## Step by step: choosing the uniaxial strain along z for a wanted volume per atom in KBr (rock salt)

The task was to find the uniaxial strain along z that brought the volume per atom of KBr (rock salt) to 38.4 Å³, within 0.1 Å³. Each run was a PBE calculation done in the unnamed code. We restricted ourselves to -3, -2.5, -2, -1, -0.5, 0, +0.5, +1, +2 and +3 %, because no calculations could be carried out at any other setting.

We began with a run at 0 %, which gave 37.7 Å³. At this point the value was too low. We knew that stretching a crystal usually gives it more volume, so we chose +2 % as the next setting, on the side that this pointed to. It gave 38.4 Å³. That was close enough, and the search ended here.